To answer at which shear strain between [11-20] and [1-100] the band gap of InP (wurtzite) reaches 1.32 eV within 0.01 eV, runs with mBJ in VASP are carried out. The crystal structures had been relaxed beforehand with PBE. Only the settings 0, +2.25, +4.5 and +6.75 % were available for the runs.

The first run, at 0 %, gives 1.46 eV. A value that is too high at an end of the range leaves just one direction to go. So the search moves to +2.25 %. This run gives 1.39 eV. Drawing a straight line through the last two results puts the target at about +4.5 %, so the next run is at +4.5 %, the nearest setting available. It gives 1.32 eV. With this value inside the tolerance, the search is complete after three runs.

The table below lists all runs described above, in the order in which they were carried out.

| strain (%) | band gap (eV) |
|---|---|
| 0 | 1.46 |
| 2.25 | 1.39 |
| 4.5 | 1.32 |